Our goal is to find, among 13 crystals of space group P-4m2, a crystal with an elastic constant C13 of 137.3 GPa, to within 4.0 GPa. The elastic constant C13 is calculated with PBE in the unnamed plane-wave code, one candidate at a time. We start from what earlier calculations tell us about the volume per atom of each candidate:

| candidate | volume per atom (Å³) |
|---|---|
| TaSiC2 | 12.497 |
| GaAlP2 | 20.887 |
| GeSn2C | 22.587 |
| GaAlN2 | 11.201 |
| InBSb2 | 26.467 |
| GaAlSb2 | 30.072 |
| Cd2PbP2 | 23.841 |
| InBAsP | 19.380 |
| GaAlAs2 | 23.606 |
| MgZn2HgTe4 | 32.463 |
| CdHgTeS | 31.245 |
| MgHgS2 | 24.868 |
| Al2Ga3InN6 | 12.017 |

To choose the next candidate, we lean on earlier results for crystals of space group P-4m2, which show that those with a larger volume per atom mostly have a lower elastic constant C13. Starting with GaAlP2, the elastic constant C13 is 57.0 GPa. As the result falls short of the target, GaAlN2, with a smaller volume per atom of 11.201 Å³, is calculated next and gives 140.1 GPa. So this crystal is the one we wanted, and we are done.